### Finding the share of Hf replaced by Li that gives HfN (rock salt) a desired lattice parameter a

Suppose we need the lattice parameter a of HfN (rock salt) to be 4.500 Å, within 0.003 Å. Calculations with MS-PBEl in VASP tell us which share of Hf replaced by Li achieves this. Calculations are available only at the following settings: 0, 6.25, 12.5 and 25 %.

A first calculation at 25 % yields 4.446 Å. The opening run was placed at the edge of the range of settings. Its result fell short of the target, which leaves only the settings on one side to explore. Moving to 12.5 % gives 4.492 Å. That moved in the right direction without reaching the target. A run further on, at 6.25 %, gives 4.500 Å. This is within the tolerance, so 6.25 %, with 4.500 Å, answers the question after three runs.